This section follows a search among 10 films with (11-20) faces for an electron affinity of 4.053 eV, within 0.050 eV, in which the candidates are calculated one at a time with vdW-DF-cx in SIESTA 5.4.2. The geometries on which these values rest were obtained earlier by relaxation with PBE.

Earlier calculations provide the band gap for every candidate, as collected below.

```
candidate        crystal structure                    film  band gap (eV)
MgZn2Te3(11-20)               P3m1                   6.7 Å          2.179
GaInSb2(11-20)                P3m1                   6.8 Å          0.592
CdHgSeS(11-20)                P3m1                   8.6 Å          1.377
AlN(11-20)                       –  8 Å, Al at the surface          2.734
AlBN2(11-20)                  P3m1                   4.3 Å          1.528
ZnSiN2(11-20)                  R3m                   6.1 Å          1.474
InCuO2(11-20)                 R-3m                   5.0 Å          0.311
Ga3AsP2(11-20)                P3m1                   7.9 Å          1.196
Ga2InAs3(11-20)               P3m1                   4.2 Å          1.626
Sc2Al3N5(11-20)                  –  8 Å, Sc at the surface          2.297
```

Earlier results for films with (11-20) faces show that those with a larger band gap mostly have a smaller electron affinity. This guides the choice among the candidates. The first candidate is AlBN2(11-20), whose electron affinity comes out as 3.421 eV. The value is below the target, and the next candidate is therefore CdHgSeS(11-20), whose band gap of 1.377 eV is smaller. Its result is 4.465 eV. A linear estimate through the last two points gives a band gap of about 1.437 eV for the target. The remaining candidate closest to this is ZnSiN2(11-20), with 1.474 eV, and the calculation gives 4.127 eV. Taken together, the results so far and the rule that guided the search place the wanted crystal at a band gap between 1.474 eV and 1.528 eV. None of the candidates not yet computed falls within that interval, so the search ends here without a match. The closest result was that of ZnSiN2(11-20), at 4.127 eV.